Among 10 crystals of space group P4/mmm that contain tin, we seek one with a longitudinal speed of sound of 3.610 km/s to within 0.100 km/s, calculating the longitudinal speed of sound with PBE in CP2K for one candidate at a time. The candidates are listed below together with their mean nearest-neighbour distance, as obtained in earlier calculations.

```
candidate  mean nearest-neighbour distance (Å)
LaIn2Sn                                   3.34
SnPb3Te4                                  3.26
LaSnPb2                                   3.50
LaSn2Pb                                   3.47
TiSnPb2O6                                 2.16
ZrSnPb2O6                                 2.25
GeSnSeS                                   2.88
LaPd2Sn                                   3.08
SnPbTe2                                   3.25
CdSnSeS                                   2.88
```

Among crystals of space group P4/mmm that contain tin, previous calculations show that a larger mean nearest-neighbour distance generally accompanies a lower longitudinal speed of sound. The selection is informed by this correlation.

1. CdSnSeS is calculated first and gives 4.017 km/s.
2. With the value too high, a larger mean nearest-neighbour distance is sought, and SnPbTe2 (3.25 Å) is selected. It returns 3.256 km/s.
3. From a linear estimate through the last two points, the target should lie at a mean nearest-neighbour distance of approximately 3.08 Å. We therefore calculate LaPd2Sn (3.08 Å), the nearest remaining candidate, obtaining 3.541 km/s.

This crystal thus satisfies the target, and the search ends after three runs in total.